**Selecting from crystals that contain magnesium by minimum direct gap**

Question: which of 17 crystals that contain magnesium has a minimum direct gap of 1.43 eV, within 0.10 eV? The minimum direct gap is calculated one candidate at a time with optB88-vdW in SIESTA. The crystal structures had been relaxed with PBEsol before these calculations. Already available for all candidates is the mean atomic mass:

| candidate | structure | mean atomic mass (u) |
|---|---|---|
| MgZn3Se2S2 | P3m1 | 55.3 |
| MgCr2O4 | I4_1/amd | 27.5 |
| Mg3TeSeS | P3m1 | 51.9 |
| MgSe | wurtzite | 51.6 |
| MgSnO3 | R-3 | 38.2 |
| MgZn2SeS2 | P3m1 | 49.7 |
| Ba2MgHgO4 | P4/mmm | 70.4 |
| MgCd2SeS2 | P3m1 | 65.4 |
| Mg5Cd2O7 | R-3m | 32.7 |
| MgZn2O3 | Cc | 33.8 |
| CaMg2Sb2 | P-3m1 | 66.4 |
| Mg5Zn2O7 | R-3m | 26.0 |
| MgZnHg3Te5 | Imm2 | 132.9 |
| MgSiO3 | R-3 | 20.1 |
| MgCdTe2 | I-42d | 98.0 |
| MgCrO4 | Cmcm | 23.4 |
| MgZnPI | P3m1 | 61.9 |

For crystals that contain magnesium, earlier results link mean atomic mass and minimum direct gap: where the mean atomic mass is higher, the minimum direct gap is mostly smaller. This sets the order of the search.

1. Starting with Mg5Cd2O7: 2.27 eV.
2. Above target. Next is MgSe, with a higher mean atomic mass of 51.6 u: 2.85 eV.
3. MgSe went the wrong way despite its mean atomic mass, so the mean atomic mass alone does not decide. Continuing. To bring the value down, Ba2MgHgO4 is chosen for its higher mean atomic mass (70.4 u). Result: 1.41 eV.

The result is close enough to 1.43 eV, and the search ends with this crystal.